The aim is to find the pressure that brings the lattice parameter c of MoAsBr (R3m) to 19.1052 Å, within 0.0200 Å. This is done by a sequence of calculations with LDA in CP2K 2026.2. The settings open to calculation are restricted to 0, 0.5, 1 and 2 GPa.

A first calculation is made at 1 GPa, giving 18.9159 Å.
The value obtained so far is too low. Since pressure usually shortens the lattice parameters, the next run is made at 0.5 GPa, which gives 19.0083 Å.
A straight line drawn through the last two points meets the target at about -0.02 GPa. The next run is carried out at the nearest available setting, 0 GPa, with the result 19.1140 Å.
With this result the target of 19.1052 Å is reached within the tolerance, and the search is ended.

The complete set of runs discussed above is given in the table that follows, arranged in the order of execution.

```
pressure (GPa)    c (Å)
1               18.9159
0.5             19.0083
0               19.1140
```